**Locating the thickness of a film with (001) faces at which Co (fcc) attains a target density of states near the Fermi level**

For Co (fcc), the thickness of a film with (001) faces required for a density of states near the Fermi level of 1.25 states/eV per atom within 0.01 states/eV per atom is located by successive PBEsol runs in VASP 6.6.1. Calculations are available only at the following settings: 3.5, 8.7, 13.9 and 19.1 Å.

The first setting, 19.1 Å, yields 1.15 states/eV per atom. With the first result, obtained at the end of the range, lying below the target, the remaining candidates all lie on one side. 8.7 Å follows and yields 1.18 states/eV per atom. The last step moved toward the target but not far enough. The next run, at 3.5 Å, gives 1.25 states/eV per atom. The target of 1.25 states/eV per atom is thus reached within tolerance after three runs.

The following table gives each run described above, in the order in which it was made.

| thickness (Å) | DOS within 0.2 eV of the Fermi level (states/eV per atom) |
|---|---|
| 19.1 | 1.15 |
| 8.7 | 1.18 |
| 3.5 | 1.25 |